For SiO2 (P6_222), the biaxial strain in the (11-20) plane is sought at which the strain normal to the plane equals −1.4 % within a tolerance of 0.2 %. The calculations are done with r2SCAN in VASP 6.6.1. Calculations can be carried out only at the following settings: -2, -1, +1 and +2 %.

The search begins at −2 %, where the result is 2.1 %.

It is known that a crystal that is stretched in a plane usually gets thinner across it. As the value so far is too high, the next setting lies on the side this indicates, and the run at +1 % gives −1.0 %.

The last step was in the right direction but not large enough, and the next run, at +2 %, gives −2.0 %.

No available setting meets the target of −1.4 %. The neighbouring settings +1 % and +2 % bracket it, yet both results fall outside the tolerance. The nearest is +1 %, at −1.0 %, and linear interpolation between the two places the target at about +1.4 %.